Task: among 13 point defects in crystals that contain oxygen, find one with a change in volume per atom of 5.2 % (tolerance 0.2 %). Method: HSE06, in the unnamed plane-wave code, one candidate per run.

For each candidate, the distance to the site's neighbours is already available from earlier calculations:

| candidate | crystal structure | defect | mean distance to neighbours (Å) |
|---|---|---|---|
| MgO | rock salt | Se-doped, cell of 54 atoms | 2.2795 |
| NbInO4 | P2/c | S-doped, cell of 24 atoms | 2.3781 |
| ZnGa2O4 | spinel | B-doped, cell of 56 atoms | 1.5695 |
| V2O5 | C2/c | 10% N | 1.8481 |
| Bi2SiO5 | Cmc2_1 | Ti-doped, cell of 32 atoms | 2.2057 |
| InCuO2 | R-3m | S-doped, cell of 28 atoms | 2.0280 |
| Ga4GeO8 | C2/m | 12.5% S | 2.2883 |
| MgCu2O3 | Pmmn | 16.7% F | 2.2913 |
| GaCuO2 | Pna2_1 | Al-doped, cell of 32 atoms | 1.7686 |
| SiO2 | C2/c | Bi-doped, cell of 24 atoms | 2.0797 |
| ScVO4 | I4_1/amd | S-doped, cell of 36 atoms | 2.0444 |
| CdSnO3 | Pnma | Ga-doped, cell of 40 atoms | 2.0054 |
| TaBiO4 | P-1 | S-doped, cell of 24 atoms | 2.4592 |

Trend for point defects in crystals that contain oxygen from earlier results: larger distance to the site's neighbours, mostly larger change in volume per atom. The candidates are chosen accordingly. Starting with B-doped ZnGa2O4, the change in volume per atom comes out as −1.3 %. Below the target, so the choice moves to a larger distance to the site's neighbours. Bi-doped SiO2 (2.0797 Å) gives 4.9 %. Too low, so a crystal with a larger distance to the site's neighbours is next: Ti-doped Bi2SiO5, with distance to the site's neighbours 2.2057 Å. It gives 0.6 %. Result for Ti-doped Bi2SiO5: further from the target, against expectation from distance to the site's neighbours. The search continues nonetheless. Since the last result is too low, the next candidate has a larger distance to the site's neighbours: S-doped NbInO4, at 2.3781 Å, giving 5.1 %. The target is 5.2 %, and this crystal meets it. Total: four runs.